## Searching among crystals that contain ruthenium for a target longitudinal speed of sound

To find a crystal with a longitudinal speed of sound of 6.8 km/s, within 0.1 km/s, among 12 crystals that contain ruthenium, the candidates are calculated successively with PET-MAD-S 1.6 in UPET. The volume per atom of each candidate is known from earlier calculations and is listed below.

| candidate | structure | volume per atom (Å³) |
|---|---|---|
| AlCu2Ru | P-3m1 | 12.89 |
| PtRu2W | Amm2 | 14.48 |
| ZrRu3N4 | C2/m | 10.19 |
| CuPtIrRu | P3m1 | 13.86 |
| TiNbRu2 | Heusler | 15.36 |
| Al2NiRu | Heusler | 12.47 |
| Al6CuRu2 | C2/m | 13.78 |
| Al4Rh3Ru | Im-3m | 13.26 |
| AlRuWC | P-6m2 | 12.21 |
| Sc2Cu3Ru3C2 | Pmmm | 12.98 |
| Al2CoRu | P4/mmm | 12.40 |
| Ti3Ru | Cmcm | 15.70 |

The choice is guided by a trend in earlier results for crystals that contain ruthenium: those with a larger volume per atom mostly show a lower longitudinal speed of sound.

The first calculation, for Sc2Cu3Ru3C2, gives a longitudinal speed of sound of 5.9 km/s.

This result is too low, so a crystal with a smaller volume per atom is taken next: ZrRu3N4, with a volume per atom of 10.19 Å³. It gives 6.7 km/s.

After two runs, ZrRu3N4 is found to meet the target, with 6.7 km/s.